The task is to pick, from 10 crystals of four elements, a crystal with a formation energy of −0.2975 eV/atom within 0.0700 eV/atom. We calculate the formation energy with r2SCAN in VASP, one candidate at a time.

We begin from the mean nearest-neighbour distance of each candidate, known from earlier calculations and shown in the table below.

```
candidate    structure  mean nearest-neighbour distance (Å)
Al4GaSb4As          Cm                                2.588
Mg3Zn2CdTe6       P3m1                                2.728
SiGe2SnO8         Pmm2                                1.846
K6Au2Si3Ge5         Pm                                2.792
BeHgSn2As4         I-4                                2.421
ZrHf2Ti2N5         R3m                                2.197
ZrHfSi3Ge           Cm                                2.579
BaTiAl2O6          R32                                1.924
HfTiTa2Si8          Pm                                2.515
Li6VBr7Cl         I4mm                                2.646
```

Earlier results help here. Among crystals of four elements, those whose mean nearest-neighbour distance is larger mostly have a formation energy that is higher, and this guides the choice. A first calculation for HfTiTa2Si8 yields a formation energy of −0.3925 eV/atom. Being below the target, this points to a larger mean nearest-neighbour distance, so we try ZrHfSi3Ge at 2.579 Å. It yields −0.5845 eV/atom. The result for ZrHfSi3Ge moved away from the target, against the rule of thumb, so the mean nearest-neighbour distance is evidently not all that matters. Since the result is too low, we move to Li6VBr7Cl, whose mean nearest-neighbour distance of 2.646 Å is larger. Its result is −1.7897 eV/atom. With Li6VBr7Cl the result moved away from the target, so the mean nearest-neighbour distance does not account for everything. Since the result is too low, we move to K6Au2Si3Ge5, whose mean nearest-neighbour distance of 2.792 Å is larger. Its result is −0.2697 eV/atom. This is the crystal that was sought, so the search ends here.